## A search of crystals that contain palladium by maximum zone-centre phonon frequency without LO shift

Which of 11 crystals that contain palladium has a maximum zone-centre phonon frequency without LO shift of 180.86 cm⁻¹, within 9.00 cm⁻¹? To find out, I calculated the maximum zone-centre phonon frequency without LO shift for one candidate at a time. I used MACE-MPA-0 in MACE.

The following table gives the mean atomic mass of each candidate, which is already known.

| candidate | structure | mean atomic mass (u) |
|---|---|---|
| Li2Pd3SN8 | R-3m | 34 |
| AuPd3Sn4 | C2/m | 124 |
| CoNiPd | I4mm | 75 |
| AlCd2Pd | Pm | 90 |
| InAuPd3Sn | P3m1 | 125 |
| Pd2PtIrGe2 | P4/nmm | 124 |
| MgPd3 | Cu3Au type | 86 |
| Co7Pd6Pt | P4/mmm | 89 |
| CoPd2Pt | Cm | 117 |
| Ti3PdSi2Ge2 | Pm | 56 |
| Ni2PdPt3Si3 | Amm2 | 99 |

We use a trend to guide the search. For crystals that contain palladium, earlier results link a higher mean atomic mass to a lower maximum zone-centre phonon frequency without LO shift in most cases.

1. I started with Ti3PdSi2Ge2. The calculation gives 282.16 cm⁻¹.
2. This is too high. The next choice is MgPd3, which has a higher mean atomic mass of 86 u. Its result is 229.31 cm⁻¹.
3. A straight line through the last two results puts the target at a mean atomic mass of about 114 u. Of the remaining candidates, CoPd2Pt comes nearest, with 117 u. It gives 209.34 cm⁻¹.
4. The value lies above the target. A crystal with a higher mean atomic mass is therefore next. This is InAuPd3Sn, at 125 u. The result is 155.98 cm⁻¹.
5. The value lies below the target. A crystal with a lower mean atomic mass is therefore next. This is AuPd3Sn4, at 124 u. The result is 183.52 cm⁻¹.

The result lies within the tolerance. This crystal is the answer, found after five runs.